The task is to find a crystal with a band gap of 1.315 eV among 12 crystals that contain aluminium. A result within 0.090 eV counts. We run LDA in GPAW 26.7.0, one candidate at a time. Before we start, here is the mean nearest-neighbour distance of each candidate, taken from earlier calculations.

| candidate | mean nearest-neighbour distance (Å) |
|---|---|
| Al2Ru (antifluorite) | 2.50 |
| AlAs (wurtzite) | 2.44 |
| Al9AgIrRu (P4mm) | 2.68 |
| Al3GaSb2As2 (Cmm2) | 2.51 |
| GaAl3As4 (P-43m) | 2.44 |
| Al5Co2 (C2/m) | 2.45 |
| Al2Pd (antifluorite) | 2.53 |
| CsAlS2 (Fd-3m) | 2.66 |
| Sr2NbAlO6 (Fm-3m) | 2.06 |
| AlTlO2 (Fd-3m) | 2.11 |
| Al4SbAsP2 (Pmm2) | 2.42 |
| Al2GaAs2P (Imm2) | 2.38 |

We can use a trend seen in crystals that contain aluminium. Those with a larger mean nearest-neighbour distance mostly have a smaller band gap. Our first calculation is for Al2Ru. It gives 0.000 eV. To bring the value up, the next candidate has a smaller mean nearest-neighbour distance: AlTlO2 (2.11 Å). The result is 2.148 eV. Above the target, so the next candidate should have a larger mean nearest-neighbour distance. Al2GaAs2P, at 2.38 Å, gives 1.333 eV. This crystal is the one we were looking for.